# Screening crystals of space group P2_1/c for a chosen value of the band gap

The task is to find, among 15 crystals of space group P2_1/c, a crystal whose band gap is 2.6 eV to within 0.3 eV. Candidates are computed one by one with LAK in VASP 6.6.1. Note for reference: the atomic positions and cells were relaxed with r2SCAN before these calculations were run. The mean atomic mass is already known for every candidate and is listed below.

| candidate | mean atomic mass (u) |
|---|---|
| NaTeHO4 | 31 |
| PdPtAs4 | 100 |
| ZnSnN2 | 53 |
| Zn2SiSnO6 | 37 |
| CrF2 | 30 |
| SiGeO4 | 27 |
| NaHSeO4 | 24 |
| WO2 | 72 |
| MnSe2O6 | 34 |
| Ba2TaBiO6 | 76 |
| YNbO4 | 41 |
| NaHSO4 | 17 |
| LiBO2 | 12 |
| TaAsO | 91 |
| RhBi2 | 174 |

In earlier results for crystals of space group P2_1/c, candidates with a higher mean atomic mass have mostly had a smaller band gap, which points the search in a useful direction. The search begins with SiGeO4, which gives 3.3 eV. The value exceeds the target, so we turn to a crystal with a higher mean atomic mass. For YNbO4, at 41 u, the result is 2.7 eV. The search is therefore over: this crystal meets the requirement.